Density of states near the Fermi level among films that contain barium

The aim is to identify, among 11 films that contain barium, a crystal whose density of states near the Fermi level is 0.506 states/eV per atom within 0.020 states/eV per atom. Calculations with PBEsol in GPAW are performed on one candidate at a time. Previous calculations have established the mean nearest-neighbour distance of each candidate, and these values are summarized in the table.

```
candidate,crystal structure,film,mean nearest-neighbour distance (Å)
BaGe5(110),Imma,4.2 Å,2.6259
BaZrPI(11-20),R3m,8.1 Å,2.7579
BaSr(010),–,"13 Å, Ba at the surface",4.0848
BaSi2(11-20),P6/mmm,10.2 Å,2.7240
BaTl2(10-10),P6_3/mmc,13.6 Å,3.2680
Ba3Al2Si2(100),Immm,10.6 Å,2.8978
BaPd2As2(100),I4/mmm,4.5 Å,2.5895
BaRh2As2(101),I4/mmm,11.5 Å,2.5762
BaLi2Ga2(100),I4/mmm,9.9 Å,2.7367
Ba2Ag2CS(11-20),P-6m2,4.3 Å,2.3435
BaCaGeSn(010),–,"9 Å, Ba at the surface",2.8866
```

In films that contain barium, a larger mean nearest-neighbour distance has usually been associated with a higher density of states near the Fermi level. This observation, limited to films that contain barium, guides the order in which candidates are examined.

The initial candidate, BaZrPI(11-20), gives a value of 0.675 states/eV per atom. The value lies above the target. The next candidate is therefore BaRh2As2(101), with a smaller mean nearest-neighbour distance of 2.5762 Å, and its calculation yields 0.520 states/eV per atom. The target is reached with BaRh2As2(101), at 0.520 states/eV per atom, after two runs in total.